We ask at which biaxial strain in the (0001) plane the minimum direct gap of KSrCO3F (P-6m2) reaches 5.75 eV within 0.01 eV, and answer this with HSE06@PBE calculations in GPAW 26.7.0. A relaxation with PBE provides the crystal structures used here. We compute this quantity only at -2, -1, 0, +1 and +2 %.

We start at 0 % and obtain 5.85 eV.

This is too high, and a single run does not show which way to go, so we add a second run at -1 %, which gives 5.89 eV.

The straight line through the two most recent points crosses the target at roughly +2.5 %. Running at +2 %, as close as the settings allow, gives 5.75 eV.

This run satisfies the tolerance and completes the search.

The complete set of runs, in the order we ran them, is as follows.

```
strain (%)  minimum direct gap (eV)
0                              5.85
-1                             5.89
2                              5.75
```